## Finding the biaxial strain in the (001) plane that gives Hf2NbVC4 (Pmmm) a target volume per atom

The question here is at which biaxial strain in the (001) plane the volume per atom of Hf2NbVC4 (Pmmm) reaches 11.330 Å³, within 0.020 Å³, and we answer it with r2SCAN calculations in VASP. Only the settings -3, -2, -1 and 0 % are available for runs, so the search is limited to these.

The search begins at -1 %, where the value is 11.152 Å³. Our current value is too low. Physics points the way here: stretching a crystal usually gives it more volume. Following that, we moved to 0 % and obtained 11.317 Å³. The result is within the tolerance, which completes the search after two runs.